The in-plane stress of HfTi3N4 (P4/mmm) is to reach -5.8 GPa, within 0.8 GPa, by a suitable choice of biaxial strain in the (001) plane. Calculations with SevenNet-0 in SevenNet 0.13.0 find it. Runs are possible only at -1, -0.5, +0.5 and +1 %.

We begin at +0.5 % and obtain 3.4 GPa. So far the result is too high, and more stretching needs more tensile stress. This points to -1 %, which gives -7.5 GPa. The results at -1 % and +0.5 % bracket the target. The next run is at -0.5 %, in between, and gives -3.7 GPa. Result: no setting found. The neighbours -1 % and -0.5 % bracket -5.8 GPa, both outside the tolerance, and -1 % comes closer, at -7.5 GPa. Interpolating linearly, -5.8 GPa would be reached at about -0.78 %.